Here it is shown how one of 12 crystals that contain selenium can be found with a volume per atom within 0.90 Å³ of 24.08 Å³. Each calculation is made with PBE in VASP and covers a single candidate.

The table below gives the known mean atomic mass of all candidates.

| candidate | structure | mean atomic mass (u) |
|---|---|---|
| GeSn3Se4 | Cmmm | 93.08 |
| Sc5SbSe2 | P-6m2 | 63.06 |
| TiMoSe4 | Cmmm | 76.62 |
| TiPdSe4 | I4/mmm | 78.36 |
| BeSe2 | Ibam | 55.65 |
| InSe | P6/mmm | 96.90 |
| Sn4AsSe | P4mm | 104.79 |
| Pb3Se | ReO3 type | 175.14 |
| Mg4Se | Ccce | 35.24 |
| Zn2CdSe3 | R-3m | 80.01 |
| Zr2SeS2 | I4/mmm | 65.11 |
| ZnBe4Se | F-43m | 30.07 |

From earlier results it is known that, for crystals that contain selenium, the volume per atom is mostly larger when the mean atomic mass is higher. This rule, which is limited to crystals that contain selenium, is followed here.

1. A value of 43.25 Å³ is obtained for Sc5SbSe2, the first candidate.
2. The result lies above the target. For this reason ZnBe4Se is taken next, as its mean atomic mass is lower (30.07 u). A value of 11.46 Å³ is obtained.
3. If a straight line is drawn through the last two results, the target is expected at a mean atomic mass of about 43.17 u. The closest candidate left is Mg4Se (35.24 u), for which 23.85 Å³ is obtained.

The target, 24.08 Å³, is met within the tolerance, so the search ends with this crystal after three runs.